The question here is what pressure brings the lattice parameter c of Ta3Ru2 (P4/mmm) to 15.8190 Å, within 0.0040 Å. Runs with SevenNet-l3i5 in SevenNet are used to find it. The settings covered by the runs are 0, 1.5, 3 and 4.5 GPa. No other settings can be checked with this data.

Starting at 0 GPa, the calculation gives 15.8774 Å. Because pressure usually shortens the lattice parameters, a value that is too high tells us which side to search next. The next setting is 1.5 GPa, with a result of 15.8550 Å. Following a straight line through the two most recent runs, the target would be met at roughly 3.9 GPa. At 4.5 GPa, the nearest setting, the result is 15.7877 Å. A straight line through the last two runs reaches the target at about 3.1 GPa. The nearest available setting is 3 GPa, which gives 15.8208 Å. This meets the target of 15.8190 Å within the tolerance. The search took four runs in total.